# Dependence of the mean nearest-neighbour distance of Mg4I5Br3 (single layer) on the biaxial strain in its plane

The question here is which biaxial strain in its plane gives Mg4I5Br3 (single layer) a mean nearest-neighbour distance of 2.8587 Å, within 0.0020 Å. It is answered by a series of PBE calculations in GPAW. Calculations are available only at the settings 0, +1.5, +3 and +4.5 %.

At 0 %, the first calculation yields 2.8099 Å. At this stage the value was too low. It is known that stretching a crystal usually moves its atoms apart. The search therefore turned to +1.5 %, and the result was 2.8264 Å. A straight line fitted to the previous two runs crosses the target at about +4.4 %. The next calculation uses the closest available setting, +4.5 %, and yields 2.8587 Å. This meets the target of 2.8587 Å within the tolerance, and the search concludes after three runs.